The share of Se replaced by S at which the lattice parameter a of SiSe2 (Ibam) reaches 5.741 Å, within 0.020 Å, was determined by calculations with PET-MAD-S 1.6+D3(BJ) in UPET. Runs can only be carried out at the following settings: 0, 25, 50, 75 and 100 %.

The first run, at 0 %, gave 5.898 Å.

Since the first run already used an extreme setting and its value came out too high, the search could only continue in one direction. The next run was made at 25 %, which gave 5.744 Å.

With this result the target of 5.741 Å is reached within the tolerance, and the search was ended after two runs.